Here the question is at which pressure the lattice parameter a of TaAlO4 (P-4m2) comes to 3.418 Å (within 0.001 Å). Calculations with RPBE in SIESTA 5.4.2 provide the answer. Runs are available at 0, 1.5, 3, 4.5 and 6 GPa and at no other settings.

A first run at 0 GPa returns 3.431 Å. The value so far is too high. Since pressure usually shortens the lattice parameters, the next run moved to 3 GPa, which gave 3.418 Å. This is close enough to 3.418 Å to satisfy the tolerance, and the search stops at this point.